## Matching the lattice parameter c of ScPb2SbO6 (P4/mmm) to a goal through the pressure

We want to find the pressure at which ScPb2SbO6 (P4/mmm) has a lattice parameter c of 4.12 Å, give or take 0.01 Å. To find it, we run CHGNet 0.3.0 calculations in the chgnet package. The available settings are limited to 0, 2, 4, 6 and 8 GPa.

The first run, at 2 GPa, gives 4.10 Å.

Our current value is too low, and pressure usually shortens the lattice parameters. The search therefore moves to 0 GPa, which gives 4.12 Å.

The result is close enough to the target, so we are done after two runs.